This search asks which of 12 crystals of three elements reaches a Debye temperature of 262.29 K, within 10.00 K. The Debye temperature is computed for a single candidate at each step, with PET-MAD-S 1.6 in UPET 0.3.1. The table below lists the mean nearest-neighbour distance for every candidate, taken from earlier calculations.

| candidate | mean nearest-neighbour distance (Å) |
|---|---|
| ScInN2 (Pmmn) | 2.25 |
| Nb4CN2 (I4/mmm) | 2.17 |
| MgCuHg (Imma) | 2.70 |
| Mg3ZnSe4 (P-43m) | 2.51 |
| TiCu4Ru (F-43m) | 2.50 |
| HgPbTe2 (P4/mmm) | 3.16 |
| Ga2Ag9Sn (P-3m1) | 2.89 |
| Mg6AlSn (P-6m2) | 3.09 |
| NaMgF3 (Cmcm) | 2.04 |
| Si3Ge4Sn3 (R3m) | 2.50 |
| NbW2Mo (Pm) | 2.75 |
| Pb2SeS (Imma) | 3.02 |

For crystals of three elements, earlier results suggest a simple guide: a larger mean nearest-neighbour distance usually comes with a lower Debye temperature.

First up is Pb2SeS. Its Debye temperature is 194.74 K. With the result below the target, the next choice is Ga2Ag9Sn, which has a smaller mean nearest-neighbour distance of 2.89 Å. Its result is 171.60 K. With Ga2Ag9Sn, the result went the wrong way, so the mean nearest-neighbour distance clearly is not the whole story. We keep searching. We need to go up, so we try a smaller mean nearest-neighbour distance: MgCuHg at 2.70 Å, which gives 223.51 K. A straight line through the last two results puts the target at a mean nearest-neighbour distance of about 2.56 Å. Of the crystals left, Mg3ZnSe4 comes nearest, at 2.51 Å, and gives 263.47 K. That lies close enough to 262.29 K, so this is the crystal the search was meant to find.